## A target ionisation energy among films that contain chlorine

Target: an ionisation energy of 6.274 eV, within 0.040 eV, among 12 films that contain chlorine. Each candidate is calculated with PBE in GPAW, one after the other. These calculations start from structures relaxed with another method, PBEsol. The table below collects the band gap of all candidates, as obtained in earlier calculations.

```
candidate           crystal structure                     film  band gap (eV)
LiAg2BrCl2(11-20)                P3m1                    7.7 Å          2.211
Zn2NCl(100)                    Pna2_1                    9.1 Å          1.850
AgCl(110)                   rock salt                    3.8 Å          1.759
Ag2BrCl(11-20)                   R-3m                    7.9 Å          1.045
NaCl(110)                   rock salt                   15.8 Å          4.404
Li2BrCl(11-20)                   P3m1                   16.0 Å          5.296
Cu2BrCl(010)                   Pmc2_1                   19.9 Å          0.868
NaLiCl2(11-20)                   R-3m                   11.3 Å          4.763
Cs2TiBr3Cl3(11-20)                R3m                   14.8 Å          1.728
Al2Ga2AsP2Cl3(100)                  –  10 Å, As at the surface          1.343
Li2AgCl3(010)                    Immm                    7.9 Å          3.000
KCl(001)                    rock salt                    9.4 Å          4.926
```

Among films that contain chlorine, a larger band gap mostly goes with a higher ionisation energy, according to earlier results. This guides the choice of candidates.

For NaLiCl2(11-20), the first candidate, the result is 6.445 eV. To lower the result, the search moves to a smaller band gap, choosing NaCl(110) (4.404 eV). Its result is 6.248 eV. The value meets the target 6.274 eV within the tolerance, so this crystal is the result of the search.